In this example we had 8 crystals that contain cobalt and wanted to find one with a density of 4.93 g/cm³, within 0.20 g/cm³. We calculated the density with PBE in VASP, one candidate at a time.

Before starting, we collected the known mean atomic mass of each candidate in a table.

```
candidate    structure  mean atomic mass (u)
FeCo3       Cu3Au type                    58
Li8CoO6         P6_3cm                    14
GaFe2Co3        P4/mmm                    60
TiAl3Co2         P-3m1                    41
AlInCo2Cu2        P3m1                    64
CoCu2            P-3m1                    62
Co2NiIr           Pmmm                    92
CrCo2ReP2       Pmn2_1                    70
```

Among crystals that contain cobalt, a higher mean atomic mass had mostly gone together with a higher density in earlier results. This pattern helped us decide which candidate to try. Our first calculation was for AlInCo2Cu2, which gave 7.63 g/cm³. This was too high, so next we chose a crystal with a lower mean atomic mass: TiAl3Co2, whose mean atomic mass is 41 u. It gave 4.95 g/cm³. Since this matched the target of 4.93 g/cm³ closely enough, we had found the crystal we wanted.